# Selecting a crystal from crystals of space group P4/mmm by its transverse speed of sound

The aim is to find, among 13 crystals of space group P4/mmm, a crystal with a transverse speed of sound of 3.539 km/s, accepted within 0.090 km/s. Each candidate is calculated separately with MACE-MPA-0, using MACE. The following table gives the volume per atom of the candidates, as obtained in earlier calculations.

```
candidate  volume per atom (Å³)
BaSrPb2O6                  16.1
ScCrGa2                    16.6
TiTa2Ru3                   15.5
BaTa2PbO6                  14.0
Hf2VCo                     16.8
Sr2TiNbO6                  13.0
Lu2ScAlO6                  11.2
GaFe3Co4                   11.8
NiIrSn4                    21.3
YSc2AlN4                   11.9
Ta2NbVC4                   10.8
Al2CoMo                    13.3
NbCoRu2                    14.0
```

In earlier results for crystals of space group P4/mmm, the transverse speed of sound mostly falls as the volume per atom rises, so that a larger volume per atom goes with a lower transverse speed of sound. The candidates are chosen accordingly.

1. The first calculation is for BaTa2PbO6. Its transverse speed of sound comes out as 2.645 km/s.
2. The last result falls short of the target, so Lu2ScAlO6 is calculated next, with a smaller volume per atom of 11.2 Å³. It gives 3.714 km/s.
3. The last two results, joined by a straight line, meet the target at a volume per atom of about 11.7 Å³. Of the remaining crystals, GaFe3Co4 (11.8 Å³) is closest. It gives 3.557 km/s.

The search is complete after three runs, because this crystal matches the target within the tolerance.